The band gap of crystals that contain scandium and the search for a wanted value

Among 13 crystals that contain scandium, the task is to identify a crystal whose band gap equals 3.2 eV within 0.2 eV. Each candidate in turn is calculated with HSE06 in the unnamed plane-wave code.

The following table collects the volume per atom of every candidate, taken from earlier calculations.

```json
[
  {"candidate": "Sc2S3", "structure": "C2/m", "volume per atom (Å³)": 21.315},
  {"candidate": "ScN", "structure": "P4_2/mnm", "volume per atom (Å³)": 14.754},
  {"candidate": "Gd3YSc4O12", "structure": "Pm", "volume per atom (Å³)": 12.421},
  {"candidate": "ScGa2InSe6", "structure": "Imm2", "volume per atom (Å³)": 25.217},
  {"candidate": "Y2Sc2InN5", "structure": "C2/m", "volume per atom (Å³)": 12.863},
  {"candidate": "ScInS2", "structure": "P6_3/mmc", "volume per atom (Å³)": 22.597},
  {"candidate": "ScGa2InO6", "structure": "Imm2", "volume per atom (Å³)": 11.250},
  {"candidate": "YScAsTe", "structure": "Cm", "volume per atom (Å³)": 24.734},
  {"candidate": "Sc2TaN3O", "structure": "Immm", "volume per atom (Å³)": 12.538},
  {"candidate": "Sc3CoCu2", "structure": "P-3m1", "volume per atom (Å³)": 16.486},
  {"candidate": "ScB3N4", "structure": "P-43m", "volume per atom (Å³)": 7.723},
  {"candidate": "Sc3GaInN5", "structure": "Imm2", "volume per atom (Å³)": 11.181},
  {"candidate": "Sc3InN4", "structure": "P-43m", "volume per atom (Å³)": 14.625}
]
```

The choice was guided by a trend seen in earlier results for crystals that contain scandium, namely that a larger volume per atom mostly comes with a smaller band gap. As a starting point, ScGa2InSe6 is calculated, giving a band gap of 0.2 eV. As this is below the target, the next candidate is ScN, whose volume per atom of 14.754 Å³ is smaller. Its calculation yields 3.2 eV. This crystal therefore meets the target of 3.2 eV, and no further candidates need to be examined.